Among 14 crystals of space group Pmc2_1, a crystal with a Young's modulus of 44.0 GPa, within 10.0 GPa, was sought by calculating the Young's modulus of one candidate after another with PET-MAD-S 1.6 in UPET 0.3.1. The candidates and their mean nearest-neighbour distance, as known from earlier calculations, are set out below.

```
candidate	mean nearest-neighbour distance (Å)
ZrHfSi2	2.5711
PtIrGe2	2.4727
TiPdSi2	2.4544
Ga2PN	2.0740
HfTiSiC	2.2419
HfVB2	2.0766
In2PN	2.2745
ZrSiC2	1.9578
ZnCdSe2	2.5065
GaAlP2	2.3635
PdPtSi2	2.4312
Al2PN	2.0314
Cs2HgTeS	2.9171
ZnCdTe2	2.6962
```

Earlier results for crystals of space group Pmc2_1 show that those with a larger mean nearest-neighbour distance mostly have a lower Young's modulus, and this trend guided the choice. The initial candidate, Al2PN, has a calculated Young's modulus of 186.1 GPa. This is too high, so a crystal with a larger mean nearest-neighbour distance is taken next: PdPtSi2, with a mean nearest-neighbour distance of 2.4312 Å. It gives 179.3 GPa. The value being too high, the search turns to ZnCdTe2, which has a larger mean nearest-neighbour distance (2.6962 Å). Its calculated value is 42.4 GPa. This crystal is therefore the one that was sought, and the search ended there.